# A wanted transverse speed of sound among crystals of space group P2_1/c

Question: which of 13 crystals of space group P2_1/c reaches a transverse speed of sound of 3.854 km/s, within 0.070 km/s? Candidates are taken one by one and calculated with SevenNet-0 in SevenNet 0.13.0.

Here are the mean nearest-neighbour distances of all candidates, taken from earlier calculations.

| candidate | mean nearest-neighbour distance (Å) |
|---|---|
| ScTaO4 | 1.97 |
| NbRuO4 | 2.04 |
| LuTaO4 | 1.99 |
| Na2CuGe2O6 | 1.87 |
| Y2TiNiO6 | 2.04 |
| Rh2SiGe | 2.45 |
| CdGeN2 | 1.97 |
| LuScAl2S6 | 2.39 |
| CaMgTe4 | 2.87 |
| Mg3N2O8 | 1.53 |
| HfMoO4 | 2.05 |
| HfZn2SiO6 | 1.88 |
| Sr2HfNbO6 | 2.17 |

In previous results for crystals of space group P2_1/c, the transverse speed of sound is mostly lower when the mean nearest-neighbour distance is larger. That trend guides which candidate to try.

1. Candidate 1 is Sr2HfNbO6. The calculation gives 2.955 km/s.
2. The value falls short, so the next choice is Na2CuGe2O6, with a smaller mean nearest-neighbour distance of 1.87 Å. It comes out at 2.206 km/s.
3. Na2CuGe2O6 does not follow the rule of thumb: its result is further from the target. Other factors besides mean nearest-neighbour distance play a part, so we go on. Since the value lies below the target, we take Mg3N2O8, whose mean nearest-neighbour distance is smaller at 1.53 Å. Its result is 3.849 km/s.

The result is within the tolerance. This is the crystal we were searching for.